Screening of crystals of space group P-1 for a target volume per atom

The search concerned 10 crystals of space group P-1. A volume per atom of 27.58 Å³, with a tolerance of 0.60 Å³, was to be found, and the candidates were calculated one at a time at the PBE level with VASP. Known values of the mean atomic mass for the candidates are listed as follows.

\begin{tabular}{lr}
\hline
candidate & mean atomic mass (u) \\
\hline
HfSi3O2 & 49.1 \\
Hg & 200.6 \\
CuSb5 & 112.1 \\
Sr2Al2O & 49.0 \\
HfTi2S4 & 57.5 \\
Bi & 209.0 \\
Mg & 24.3 \\
KZnF3 & 32.3 \\
Sn & 118.7 \\
Zn & 65.4 \\
\hline
\end{tabular}

In earlier results for crystals of space group P-1, candidates with a higher mean atomic mass mostly showed a larger volume per atom as well. The search is directed accordingly.

The calculations began with KZnF3, whose volume per atom came out as 17.02 Å³. A result below the target was obtained, so Sn was selected, having a higher mean atomic mass of 118.7 u. The calculation gave 27.58 Å³. The target of 27.58 Å³ is thus met within the tolerance, and the search is concluded after two runs.